### Searching among crystals of four elements for a target bulk modulus

Which of 9 crystals of four elements has a bulk modulus of 141.62 GPa, within 4.00 GPa? To answer this, the bulk modulus was calculated one candidate at a time using MACE-MPA-0 in MACE 0.3.16.

Earlier calculations provide the volume per atom of all the candidates, and these values are collected in the following table.

\begin{tabular}{lrr}
\hline
candidate & structure & volume per atom (Å³) \\
\hline
ZrHf3Nb2N6 & P-3m1 & 11.6 \\
AlCoBi2O6 & P4/mmm & 11.1 \\
CsSnPbBr5 & Fmmm & 37.5 \\
Al2GaIn4Sb7 & R3m & 33.4 \\
Ni3MoSi2Ge2 & Pm & 13.6 \\
MnFeCoS4 & Imma & 15.1 \\
ZrHfNb2O8 & C222 & 13.9 \\
CaZnCd2O4 & Cm & 15.9 \\
CaTiTeO2 & P4/mmm & 18.3 \\
\hline
\end{tabular}

Previous results for crystals of four elements reveal a tendency for a larger volume per atom to accompany a lower bulk modulus, and the candidates were chosen with this in mind.

The search begins with Al2GaIn4Sb7, for which the calculation gives 43.67 GPa.

This is too low, so the next candidate should have a smaller volume per atom: CaTiTeO2, with a volume per atom of 18.3 Å³, which gives 78.02 GPa.

The value is below the target, so the search moves to a candidate with a smaller volume per atom. This is AlCoBi2O6, whose volume per atom is 11.1 Å³, and it gives 142.11 GPa.

This is close enough to the target of 141.62 GPa, so this crystal is the one that was sought, found after three runs.